Finding the share of Si replaced by Sn at which GeSiC2 (P-4m2) reaches the wanted lattice parameter c

Goal: the share of Si replaced by Sn at which the lattice parameter c of GeSiC2 (P-4m2) reaches 9.6704 Å, within 0.0400 Å. Calculations with r2SCAN in the unnamed plane-wave code answer this. The available settings are limited to 0, 25, 50, 75 and 100 %.

Run 1 at 75 % gives 9.4532 Å.

Too low. One point gives no direction, so the second run is at 100 %, giving 9.6761 Å.

That lies within tolerance of the target of 9.6704 Å. The search ends after two runs.

Between the runs, linear interpolation places exactly 9.6704 Å at about 99.4 %.